The task was to find, among 13 films with (100) faces, one whose ionisation energy was 6.09 eV within 0.10 eV. Candidates were calculated one at a time with PBEsol in Quantum ESPRESSO.

From earlier calculations, the candidates had the following values of mean nearest-neighbour distance:

```json
[
  {"candidate": "ZrTiO4(100)", "crystal structure": "Pmn2_1", "film": "3.9 Å", "mean nearest-neighbour distance (Å)": 1.8356},
  {"candidate": "Sr2TiSnO6(100)", "crystal structure": "I4/m", "film": "8.4 Å", "mean nearest-neighbour distance (Å)": 2.0358},
  {"candidate": "MnZnCl2F2(100)", "crystal structure": "Cmmm", "film": "10.2 Å", "mean nearest-neighbour distance (Å)": 2.1385},
  {"candidate": "Cs2IF(100)", "crystal structure": "P4/mbm", "film": "17.4 Å", "mean nearest-neighbour distance (Å)": 3.0654},
  {"candidate": "RbAuO2(100)", "crystal structure": "Cmcm", "film": "7.1 Å", "mean nearest-neighbour distance (Å)": 2.1767},
  {"candidate": "ZrSiO4(100)", "crystal structure": "I-4m2", "film": "9.3 Å", "mean nearest-neighbour distance (Å)": 1.8121},
  {"candidate": "Sc2O3(100)", "crystal structure": "C2/m", "film": "22.6 Å", "mean nearest-neighbour distance (Å)": 2.0292},
  {"candidate": "SrHfO3(100)", "crystal structure": "I4/mcm", "film": "5.7 Å", "mean nearest-neighbour distance (Å)": 2.0811},
  {"candidate": "Cu2GeSe3(100)", "crystal structure": "Imm2", "film": "4.0 Å", "mean nearest-neighbour distance (Å)": 2.3152},
  {"candidate": "HfNbNO3(100)", "crystal structure": "P2_1", "film": "5.0 Å", "mean nearest-neighbour distance (Å)": 1.9516},
  {"candidate": "YMnO3(100)", "crystal structure": "Pnma", "film": "5.6 Å", "mean nearest-neighbour distance (Å)": 1.9413},
  {"candidate": "YAlO3(100)", "crystal structure": "Pnma", "film": "8.0 Å", "mean nearest-neighbour distance (Å)": 1.9351},
  {"candidate": "Rb2S3(100)", "crystal structure": "Cmc2_1", "film": "14.7 Å", "mean nearest-neighbour distance (Å)": 2.5480}
]
```

Among films with (100) faces, earlier results had shown that the ionisation energy was mostly lower where the mean nearest-neighbour distance was larger. We used this to pick candidates.

We started with YMnO3(100), which gave 5.00 eV.

This was too low, so the next candidate had a smaller mean nearest-neighbour distance: ZrTiO4(100), at 1.8356 Å. It gave 7.61 eV.

A linear estimate from the last two results gave a mean nearest-neighbour distance of about 1.8972 Å. The closest remaining candidate was YAlO3(100) (1.9351 Å), which gave 6.33 eV.

The search closed after three runs without a result. Judged by the values obtained and the rule guiding the search, the mean nearest-neighbour distance sought lay between 1.9351 Å and 1.9413 Å. None of the candidates not yet computed fell within those limits. The closest value was 6.33 eV, for YAlO3(100).